This part of the report searches for the biaxial strain in its plane that gives NbBiSe2S2 (single layer) a mean nearest-neighbour distance of 2.5358 Å, within 0.0004 Å, based on calculations with revPBE in GPAW 26.7.0. Only the settings 0, +1.5, +3 and +4.5 % were available for the runs.

A first run was made at 0 % and gave 2.5290 Å. It is known that stretching a crystal usually moves its atoms apart. As the current value was too low, this pointed towards +3 %, and that run returned 2.5356 Å. Since this result lies within the tolerance, the search was complete after two runs.